## Solving for biaxial strain in the (010) plane: the volume per atom of Ba2Ta2O7 (Imma)

Which biaxial strain in the (010) plane yields a volume per atom of 14.87 Å³ (within 0.02 Å³) for Ba2Ta2O7 (Imma)? We answer with r2SCAN calculations in VASP. Only 0, +0.75, +1.5 and +2.25 % are available as settings for the runs.

The search begins at +1.5 %, which gives 15.11 Å³. The current result is too high. We use the fact that stretching a crystal usually gives it more volume and choose +0.75 % as the next setting. This run gives 14.98 Å³. The last two runs, joined by a straight line, reach the target near +0.12 %. The run at 0 %, the nearest setting, returns 14.86 Å³. We accept this result, since it falls within the tolerance around the target 14.87 Å³. The search ends after three runs.

Below, the runs appear in the order in which we perform them.

<table>
<tr><th>strain (%)</th><th>volume per atom (Å³)</th></tr>
<tr><td>1.5</td><td>15.11</td></tr>
<tr><td>0.75</td><td>14.98</td></tr>
<tr><td>0</td><td>14.86</td></tr>
</table>